**Searching crystals of space group Imm2 that contain selenium for a target band gap**

Among 10 crystals of space group Imm2 that contain selenium, one with a band gap of 1.38 eV to within 0.05 eV is sought. Each candidate in turn is calculated with LDA in GPAW 26.7.0. Previous calculations provide the formation energy for all candidates.

```
candidate    formation energy (eV/atom)
Hg4PbSe5                         -0.205
GeSb2Te2Se2                      -0.074
Cd4PbSe5                         -0.462
Ag2Bi2Se3S                       -0.204
GeSb2Te3Se                       -0.045
Na2Bi2Se3S                       -0.724
Sc2GeTe2Se2                      -1.004
Zn4PbSe5                         -0.543
GeBi2Te2Se2                      -0.118
Mg4PbSe5                         -1.018
```

The choice of candidates rests on earlier results for crystals of space group Imm2 that contain selenium: in these, a higher formation energy usually comes with a smaller band gap. For Hg4PbSe5, the first candidate, the calculated band gap is 0.50 eV. The value falls short of the target, so the search moves to a lower formation energy, taking Na2Bi2Se3S (-0.724 eV/atom). Its result is 0.50 eV. Since the value is too low, Mg4PbSe5 is chosen next for its lower formation energy of -1.018 eV/atom. It yields 1.39 eV. With this result the search is complete after three runs, and this crystal is the one sought.